Which of 12 crystals that contain scandium has a band gap of 2.413 eV, within 0.200 eV, was determined by calculating the band gap of the candidates one by one with optB86b-vdW in VASP. The atomic positions and cell parameters had been optimized with r2SCAN before these calculations were performed. The following table gives the known mean atomic mass for each candidate.

| candidate | mean atomic mass (u) |
|---|---|
| YSc2AlN4 (R3m) | 33 |
| LaScO3 (P3m1) | 46 |
| ScS (rock salt) | 39 |
| ScAlO3 (Imma) | 24 |
| Sc3Al3Ga5BN12 (P31m) | 31 |
| Sc3AlN4 (Pm) | 27 |
| Sc2SiGeO7 (Cm) | 28 |
| ScInN2 (Cm) | 47 |
| ScOF (P2_1/c) | 27 |
| LiScGe (P6_3mc) | 42 |
| MgScGe (P6_3/mmc) | 47 |
| YScAl2O6 (Imm2) | 28 |

Candidates were selected with the help of earlier results for crystals that contain scandium, which show that a higher mean atomic mass mostly coincides with a smaller band gap. The first candidate was Sc2SiGeO7, for which a band gap of 4.457 eV was obtained. As the value was too high, ScS was taken next because of its higher mean atomic mass of 39 u. A value of 0.000 eV was obtained. Fitting a straight line to the last two results pointed to a mean atomic mass of about 33 u. Next was YSc2AlN4, with 33 u, the nearest available. Result: 0.210 eV. A crystal with a lower mean atomic mass was required, since the result was too low. For Sc3Al3Ga5BN12, with 31 u, the calculation yielded 2.375 eV. This crystal is therefore the one that was sought, and the search was ended.